The question was at which pressure the mean nearest-neighbour distance of AlCu2Ag (F-43m) would be 2.5619 Å, with a tolerance of 0.0020 Å. It was answered by runs with PBEsol in VASP. Calculations could be carried out only at 0, 1.5, 3 and 6 GPa.

Starting at 0 GPa, the calculation returned 2.5970 Å.

The result up to this point was too high. Because pressure usually brings the atoms closer together, the setting was changed to 1.5 GPa. This gave 2.5878 Å.

A linear estimate from the last two runs gave about 5.7 GPa, and the calculation was therefore made at 6 GPa, the nearest setting, yielding 2.5629 Å.

With this value inside the tolerance, the search was complete after three runs.

The table below gives every run described above, in the order of execution.

```json
[
  {"pressure (GPa)": 0, "mean nearest-neighbour distance (Å)": 2.5970},
  {"pressure (GPa)": 1.5, "mean nearest-neighbour distance (Å)": 2.5878},
  {"pressure (GPa)": 6, "mean nearest-neighbour distance (Å)": 2.5629}
]
```